Finding the biaxial strain in the (0001) plane that gives GaInAsP (P3m1) a chosen maximum zone-centre phonon frequency without LO shift

At which biaxial strain in the (0001) plane does the maximum zone-centre phonon frequency without LO shift of GaInAsP (P3m1) come to 318.61 cm⁻¹, within 0.60 cm⁻¹? We determine this with GFN1-xTB in tblite 0.8.0. The available settings are -2.4, -1.2, 0, +1.2 and +2.4 %, and no others.

We start at +1.2 % and obtain 316.62 cm⁻¹. To find the direction from a value that is too low, we add a run at +2.4 %, which yields 313.65 cm⁻¹. From a linear estimate through the last two runs, the target lies at about +0.4 %. The closest setting we can use is 0 %, which gives 319.80 cm⁻¹. Neither 0 % nor +1.2 % gives a result within the tolerance, although the target of 318.61 cm⁻¹ lies between them and no setting exists in between. The nearest result belongs to 0 %, with 319.80 cm⁻¹, and a straight line through both results meets the target at approximately +0.4 %.

The table below lists every run described above in the order in which it was made.

| strain (%) | max. phonon at Γ, no LO shift (cm⁻¹) |
|---|---|
| 1.2 | 316.62 |
| 2.4 | 313.65 |
| 0 | 319.80 |